Adjusting biaxial strain in the (001) plane to set the minimum direct gap of LaSF (P4/nmm)

Target: minimum direct gap of LaSF (P4/nmm) equal to 1.12 eV, tolerance 0.01 eV. Variable: biaxial strain in the (001) plane. Method: LDA. Program: CP2K. Runs are available only at the following settings: -0.5, 0, +0.5 and +1 %.

The initial calculation at +0.5 % yields 1.18 eV. Result too high. To establish the direction, the next run is at -0.5 %: 1.12 eV. This is within the tolerance, and the search ends.